Calculations with SevenNet-l3i5 in SevenNet 0.13.0, one candidate at a time, should find which of 16 crystals of space group I4/mmm has a volume per atom of 12.9 Å³ within 0.6 Å³.

The following table shows the mean atomic mass, known in advance for every candidate.

| candidate | mean atomic mass (u) |
|---|---|
| Al5Ni4 | 41 |
| BaVBi2 | 152 |
| LiTlRu2 | 103 |
| SrPd2As2 | 90 |
| CaCo2Ge2 | 61 |
| WSi2 | 80 |
| BaCu2As2 | 83 |
| PtRhIr2 | 171 |
| RuPb2O4 | 83 |
| In4Au | 131 |
| Sr2AlO4 | 38 |
| WMo2 | 125 |
| Sc2AlN3 | 26 |
| HfAu2 | 191 |
| LiCu3 | 49 |
| Co5Ni4 | 59 |

To choose among the candidates, the search uses what earlier results show for crystals of space group I4/mmm, namely that a higher mean atomic mass mostly comes with a larger volume per atom. A first calculation for WMo2 yields 16.0 Å³. A lower mean atomic mass should bring the value down, so we try LiTlRu2 (103 u) and find 15.7 Å³. The result lies above the target. We therefore turn to WSi2, whose mean atomic mass of 80 u is lower, and obtain 13.7 Å³. The last two points, on a straight line, place the target near a mean atomic mass of 71 u. We choose CaCo2Ge2, whose mean atomic mass of 61 u comes closest, and obtain 16.3 Å³. With CaCo2Ge2, the result departs from the target despite the rule of thumb, so the mean atomic mass alone does not settle it. A lower mean atomic mass should bring the value down, so we try Sc2AlN3 (26 u) and find 10.7 Å³. A linear estimate from the last two results points to a mean atomic mass near 40 u. The closest remaining candidate is Al5Ni4 (41 u), which yields 12.6 Å³. That matches the target of 12.9 Å³, and the search stops after six runs.